Which of 15 crystals that contain nitrogen has a Young's modulus of 169.72 GPa, within 20.00 GPa? This was determined by calculating the Young's modulus of one candidate at a time in the unnamed plane-wave code with PBE. The following table lists the previously calculated formation energy of each candidate.

| candidate | structure | formation energy (eV/atom) |
|---|---|---|
| TiN | rock salt | -1.71 |
| ScAl2In3N6 | P31m | -0.60 |
| ScGa3In2N6 | Cm | -0.40 |
| Al3GaIn2N6 | P3m1 | -0.62 |
| Sn3N4 | P6_3/m | 0.35 |
| Ti2AlN3 | C2/m | -1.44 |
| TaVN2 | Imm2 | -1.11 |
| TiTaN2 | I4_1/amd | -1.32 |
| GaInAs2N4 | P3m1 | 0.46 |
| In4P3N | R3m | -0.03 |
| Y2Sc2InN5 | C2/m | -1.33 |
| Ti2Nb3N5 | R-3m | -1.27 |
| YAlIn2N4 | Cm | -0.55 |
| VN | WC type | -1.16 |
| Ti2Mo2CN | I-4m2 | -0.60 |

Among crystals that contain nitrogen, Young's modulus mostly falls as formation energy rises according to earlier results. This trend was used to pick the next candidate.

1. The search begins with Al3GaIn2N6. Its Young's modulus comes out as 213.53 GPa.
2. Too high a value is obtained, so the search moves to a higher formation energy. ScGa3In2N6, at -0.40 eV/atom, gives 169.88 GPa.

This is therefore the crystal that was being looked for, with the target of 169.72 GPa met within tolerance.